### Targeting a specified transverse strain in FeNiB2 (Amm2) through control of strain along [010] under uniaxial stress

The aim is to find the strain along [010] under uniaxial stress at which the transverse strain of FeNiB2 (Amm2) reaches 0.56 %, within 0.08 %. This is determined by a series of PET-OMat-S calculations in UPET 0.3.1. Within this study, a crystal can be evaluated at -2.4, -1.2, +1.2 and +2.4 % only.

The initial setting is -2.4 %. This gives 0.73 %. The result up to this point is too high. Given that a crystal that is stretched in one direction usually shrinks across it, the setting -1.2 % is examined next. It gives 0.35 %. The settings -2.4 % and -1.2 % are neighbours, and the target of 0.56 % lies between their results, but neither result is within the tolerance. The closer of the two is -2.4 %, with 0.73 %. A linear interpolation between them reaches the target at about -1.9 %.